### Which of the crystals that contain tin came closest to the wanted band gap on the k-point mesh

In this example we had 12 crystals that contain tin and wanted to find one with a band gap on the k-point mesh of 1.6 eV, within 0.1 eV. We calculated the band gap on the k-point mesh with PBE+U in VASP 6.6.1, one candidate at a time. Gaps under 0.1 eV are given as zero. The table below lists the mean atomic mass of each candidate, which was already known before the search.

| candidate | structure | mean atomic mass (u) |
|---|---|---|
| La3VSnO8 | Cmcm | 54.95 |
| SrNi3Sn4O12 | Im-3 | 46.53 |
| TiMn4SnO8 | I-4m2 | 36.74 |
| Eu2Ge4Sn3 | Cmce | 105.62 |
| Eu2SnBi3 | P6_3/mmc | 174.93 |
| CoNiSnO4 | Imma | 42.90 |
| Sr3Eu2Sn2P6 | Pbam | 76.16 |
| MgCo2SnO6 | Amm2 | 35.69 |
| KCrSnO4 | Cc | 39.11 |
| GdNi3Sn6 | Pmmn | 104.56 |
| Li3Fe4SnO8 | P-1 | 30.68 |
| Gd3CuSnS7 | P6_3 | 73.20 |

Our choice was guided by earlier results for crystals that contain tin. In those, a higher mean atomic mass had mostly come with a smaller band gap on the k-point mesh.

As the first candidate we took Eu2SnBi3. The result was 0.0 eV. Too low. We moved to a crystal with a lower mean atomic mass and chose Sr3Eu2Sn2P6, at 76.16 u. Its result was 0.1 eV. Since the value was too low, the next candidate needed a lower mean atomic mass. We took Li3Fe4SnO8 (30.68 u), which gave 1.6 eV. The value lay within the tolerance, so this crystal was the one, and the search was complete after three runs.